**The change in volume per atom of magnesium-doped crystals: locating a chosen value**

To find which of 12 magnesium-doped crystals reaches a change in volume per atom of 1.24 % within 0.06 %, calculations with GFN1-xTB in tblite are made candidate by candidate. Earlier calculations provide the distance to the site's neighbours for every candidate, as collected in the following table.

| candidate | crystal structure | defect | mean distance to neighbours (Å) |
|---|---|---|---|
| AlGa2In2P5 | Cm | Mg-doped, cell of 30 atoms | 2.48 |
| Al2AsP | R3m | Mg-doped, cell of 28 atoms | 2.51 |
| Ga4InAs5 | R3m | Mg-doped, cell of 40 atoms | 2.48 |
| GaAlAs2 | P3m1 | Mg-doped, cell of 32 atoms | 2.51 |
| AlIn2AsP2 | P3m1 | Mg-doped, cell of 24 atoms | 2.53 |
| Al3GaAsP3 | Cm | Mg-doped, −1% biaxial strain in the (001) plane, cell of 32 atoms | 2.48 |
| Al4Ga3As7 | R3m | Mg-doped, cell of 42 atoms | 2.50 |
| Al7As5P2 | R3m | Mg-doped, cell of 42 atoms | 2.50 |
| Si3Ge2 | C2/m | Mg-doped, cell of 30 atoms | 2.59 |
| AlGa2As2P | Pm | Mg-doped, cell of 24 atoms | 2.50 |
| Al2InAsP2 | P3m1 | Mg-doped, cell of 24 atoms | 2.48 |
| Al6As5P | Pm | Mg-doped, cell of 24 atoms | 2.49 |

The choice is guided by earlier results for magnesium-doped crystals: in these, a larger distance to the site's neighbours mostly comes with a larger change in volume per atom.

The first candidate is Mg-doped Al4Ga3As7, and its change in volume per atom comes out as -0.18 %.

With the result below the target, Mg-doped AlIn2AsP2 is chosen for its larger distance to the site's neighbours of 2.53 Å. It gives 0.99 %.

That is too low, so a crystal with a larger distance to the site's neighbours comes next: Mg-doped Si3Ge2, whose distance to the site's neighbours is 2.59 Å. It gives 1.27 %.

Since this is within the tolerance of the target value, this crystal is the one that was looked for, found after three runs.